For GeO2 (P4_2/mnm), the strain along [001] under uniaxial stress is varied until the minimum optical phonon frequency is 154 cm⁻¹ within 1 cm⁻¹. All runs use PBEsol in Quantum ESPRESSO 7.5. The settings open to calculation are -1, 0, +1 and +2 %, and no others.

The search starts at -1 %, with a result of 145 cm⁻¹.

The result of the first run, made at an end of the range, is too low. Only settings on one side are left, and +1 % comes next, giving 151 cm⁻¹.

A linear estimate through the last two results gives about +2.0 %. Nearest available is +2 %: 154 cm⁻¹.

That is close enough to the target, so the search stops here.

Each run described above appears in the following table, in chronological order.

```
strain (%),min. optical phonon at Γ (cm⁻¹)
-1,145
1,151
2,154
```